**Crystals of four elements: locating a target Young's modulus**

Exercise: which of 9 crystals of four elements has a Young's modulus of 235.06 GPa, within 8.00 GPa? The Young's modulus is calculated one candidate at a time with MACE-MPA-0+D3(BJ) in MACE 0.3.16.

Earlier calculations give the following values of volume per atom for the candidates.

| candidate | structure | volume per atom (Å³) |
|---|---|---|
| NaCaIn3P4 | P-43m | 26.158 |
| YScIn2N4 | C2/m | 12.709 |
| ZrTiP2Cl2 | Pm | 23.118 |
| LaLuSc2O6 | R3 | 12.999 |
| CaMgPI | R3m | 25.683 |
| Y2ScAlO6 | P-6m2 | 12.737 |
| KNaTa2O6 | R3 | 14.161 |
| Mg2TiGeO6 | R3 | 10.114 |
| TaNbTl2O6 | P4/mmm | 13.546 |

For crystals of four elements, earlier results indicate that the Young's modulus is mostly lower where the volume per atom is larger. The choice of candidates follows this trend.

Start with NaCaIn3P4. The result is 42.66 GPa. The result falls short of the target. We therefore choose YScIn2N4, whose volume per atom is smaller (12.709 Å³), and obtain 233.17 GPa. This crystal is the one sought, and the search ends.